**Looking for the biaxial strain in the (0001) plane that gives IrSe2 (CdI2 type) the wanted density**

Looking for the biaxial strain in the (0001) plane that puts the density of IrSe2 (CdI2 type) at 9.70 g/cm³ to within 0.02 g/cm³, using PBE+D3(BJ) calculations in VASP 6.6.1. The available settings are limited to -1.2, 0, +1.2 and +2.4 %, and the answer must be sought among these.

First run at 0 %: 9.97 g/cm³.

+2.4 % is the next setting to try, since the current value is too high and stretching a crystal usually lowers its density. It comes out at 9.69 g/cm³.

That matches 9.70 g/cm³ within the tolerance. Search finished.